Search among crystals of space group R3 for a crystal with the wanted minimum direct gap

This search goes through 11 crystals of space group R3 one at a time, calculating the minimum direct gap with vdW-DF in SIESTA, until one reaches 2.7 eV within 0.1 eV. The geometries used here come from an earlier relaxation with PBEsol.

For guidance, the known mean atomic mass of each candidate:

| candidate | mean atomic mass (u) |
|---|---|
| Li2TaVO6 | 34.18 |
| Al3GaO6 | 24.67 |
| Al2Ga3InP6 | 46.98 |
| YAl2Ga5O12 | 34.17 |
| Li2TaSbO6 | 41.26 |
| LaAl2Ga5O12 | 36.67 |
| LuAl3O6 | 35.19 |
| ScAl2Ga5O12 | 31.98 |
| Al3InO6 | 29.18 |
| NaLiNb2O6 | 31.17 |
| Al2Ga5BiO12 | 40.18 |

Earlier results for crystals of space group R3 show that those with a higher mean atomic mass mostly have a smaller minimum direct gap, which guides the choice here. First up is LaAl2Ga5O12, which gives 2.9 eV. Too high. Moving to a higher mean atomic mass, we try Al2Ga5BiO12 (40.18 u), which gives 2.7 eV. This is the crystal we were looking for, so the search stops here.